This brief searches 8 crystals that contain nitrogen for one whose elastic constant C11 is 201 GPa, to within 10 GPa. Each candidate is calculated in turn with HSE06, using VASP. Earlier calculations give the mean nearest-neighbour distance for every candidate, as shown in the table.

```
candidate   structure  mean nearest-neighbour distance (Å)
Al4SeCN2        I-42m                               1.9942
B2AsN           P-4m2                               1.7718
GaN          wurtzite                               1.9457
Al4GaAs3N2      I-4m2                               2.2120
B2PN            P-4m2                               1.7271
AlN          wurtzite                               1.8857
Al4CSN2         I-42m                               1.9721
Al4CN2O         I-42m                               1.9050
```

Earlier results for crystals that contain nitrogen show that those with a larger mean nearest-neighbour distance mostly have a lower elastic constant C11. This guides the choice of candidates.

The search begins with Al4SeCN2. Its elastic constant C11 is 245 GPa.

This is too high, so a crystal with a larger mean nearest-neighbour distance is tried next: Al4GaAs3N2, whose mean nearest-neighbour distance is 2.2120 Å. It gives 198 GPa.

That matches the target of 201 GPa, so this is the crystal that was sought.